### Tuning the density of Nb2AsP (Pc) by biaxial strain in the (001) plane

At which biaxial strain in the (001) plane does the density of Nb2AsP (Pc) reach 7.169 g/cm³, within 0.008 g/cm³? We answer this with PET-OMat-S calculations in UPET 0.3.1. Only the settings -2.25, -1.5, -0.75 and 0 % are available, so the search is limited to these values.

At 0 %, the first result is 7.113 g/cm³. The current value is too low. From physics, stretching a crystal usually lowers its density. That points us to −1.5 %, and the run gives 7.216 g/cm³. A straight line through the last two runs reaches the target at about −0.82 %. The nearest available setting is −0.75 %, which gives 7.164 g/cm³. That is within the tolerance, and the search ends after three runs.